For Bi2S3 (single layer), we look for the biaxial strain in its plane that brings the minimum direct gap to 1.38 eV, within 0.01 eV. Each run uses PBE in Quantum ESPRESSO. The runs are limited to 0, +1.2, +2.4 and +3.6 %, and nothing in between.

Our first try is at 0 %, and it comes out at 1.50 eV. Starting at an end of the range, we get a value that is too high. That leaves one direction to search in. +1.2 % comes next and gives 1.44 eV. The linear estimate from the last two runs puts the target at about +2.4 %. So we go to +2.4 %, the nearest setting we have, which gives 1.38 eV. We now hit 1.38 eV within the tolerance, which finishes the search after three runs.